Which of the 13 films with (010) faces that contain silicon has a density of states near the Fermi level of 0.722 states/eV per atom, within 0.030 states/eV per atom, is found by calculating candidates in turn with PBE in VASP. For each candidate, the mean nearest-neighbour distance is already available from previous calculations:

| candidate | crystal structure | film | mean nearest-neighbour distance (Å) |
|---|---|---|---|
| TiVSi4(010) | Amm2 | 5.2 Å | 2.48 |
| ZrSi(010) | Cmcm | 5.0 Å | 2.67 |
| ScCoSi(010) | Pnma | 8.0 Å | 2.37 |
| SiC(010) | Cm | 8.4 Å | 1.72 |
| CoCuSi2(010) | Pmn2_1 | 10.4 Å | 2.31 |
| ScNbSi4(010) | Amm2 | 5.5 Å | 2.54 |
| Ni2PtIrSi4(010) | – | 12 Å, Ir at the surface | 2.32 |
| Ni3PdSiGe(010) | P2_1/m | 5.6 Å | 2.37 |
| WMoSi4(010) | Cmmm | 3.9 Å | 2.51 |
| CoNiSi2(010) | Pmn2_1 | 10.4 Å | 2.28 |
| Li3Si2B3C13(010) | – | 12 Å, Si at the surface | 1.60 |
| NiPdSiGe(010) | – | 12 Å, Ge at the surface | 2.38 |
| Ni2SiGe(010) | Pmn2_1 | 5.4 Å | 2.35 |

For films with (010) faces that contain silicon, earlier results indicate that the density of states near the Fermi level is mostly higher where the mean nearest-neighbour distance is larger. The choice of candidates follows this trend.

1. NiPdSiGe(010) is calculated first and gives 0.538 states/eV per atom.
2. Too low, so a larger mean nearest-neighbour distance is chosen: ScNbSi4(010), at 2.54 Å. Result: 0.827 states/eV per atom.
3. Fitting a straight line to the last two results gives a mean nearest-neighbour distance of roughly 2.48 Å. Of those left, TiVSi4(010) (2.48 Å) is nearest, and its value is 0.749 states/eV per atom.

This crystal meets the target 0.722 states/eV per atom within the tolerance, so it is the one sought. The search ends after three runs.